**Screening crystals of space group P3m1 for a chosen value of volume per atom**

The question is which of 10 crystals of space group P3m1 reaches a volume per atom of 15.7 Å³ within 0.4 Å³. Each candidate gets its own PBE+D3 calculation in VASP. For each candidate the table gives the known mean atomic mass.

```
candidate   mean atomic mass (u)
Ga4Te2SeS                   80.6
In4TeSe2S                   97.1
Al4Te2SeS                   59.3
Zn2PCl                      49.3
GaInSb2                    107.0
Cd3Sn3Se5S                  93.4
Ga2PN                       46.1
In4TeSeS2                   91.2
In4Te2SeS                  103.2
Al3SbAsP                    51.4
```

The choice is guided by earlier results for crystals of space group P3m1, where a higher mean atomic mass has mostly come with a larger volume per atom.

My first calculation is for Cd3Sn3Se5S. The result is 31.9 Å³. Too high, so I move to a lower mean atomic mass and pick Ga2PN (46.1 u). The result is 15.8 Å³. I stopped here, since this crystal fits the target of 15.7 Å³.